Problem: at which biaxial strain in the (0001) plane does the volume per atom of Ti4WC5 (R-3m) reach 10.515 Å³, within 0.020 Å³? I answer this with PBE calculations in SIESTA 5.4.2. The settings available to me are -0.8, 0, +0.8 and +1.6 %, and nothing in between.

My first calculation is at 0 %, and the result is 10.277 Å³. So far the value is too low. From physics, stretching a crystal usually gives it more volume. I therefore continue with +0.8 %, and the result is 10.394 Å³. A linear estimate from the last two runs puts the target at about +1.63 %. I use the nearest setting, +1.6 %, and obtain 10.512 Å³. That is close enough to the target of 10.515 Å³, and I stop.